For Li2MgSb2O7 (I4/mmm) we seek the pressure that brings its minimum direct gap to 1.955 eV, allowing a tolerance of 0.020 eV. The calculations are run with PBE+D4 in CP2K 2026.2. Before these calculations were made, each structure was relaxed using PBE. It should be borne in mind that the computations are limited to 0, 3, 6, 9 and 12 GPa.

The first run, at 0 GPa, gives 1.458 eV. With the first run made at a limit of the range and its value too low, settings on only one side are left for consideration. 3 GPa is selected next. The result is 1.635 eV. A linear estimate from the last two runs puts the target at roughly 8.4 GPa. The nearest setting we can use is 9 GPa, and there the result is 1.896 eV. The direction was correct but the distance too small, so 12 GPa comes next, giving 1.956 eV. We are within the tolerance, so the search is complete.